# Tuning the mean nearest-neighbour distance of Pd (hcp) by thickness of a film with (10-10) faces

Using UPET 0.3.1 with PET-OMat-S, we searched for the thickness of a film with (10-10) faces that brought the mean nearest-neighbour distance of Pd (hcp) to 2.738 Å, within a tolerance of 0.002 Å. Only the settings 7.1, 9.4, 11.8 and 14.1 Å were available for the calculations.

The first run, at 11.8 Å, gave 2.731 Å.

The first value was too low. To find the direction of change, a run at 14.1 Å was added, yielding 2.739 Å. The target of 2.738 Å was thus met within the tolerance, and no further runs were made.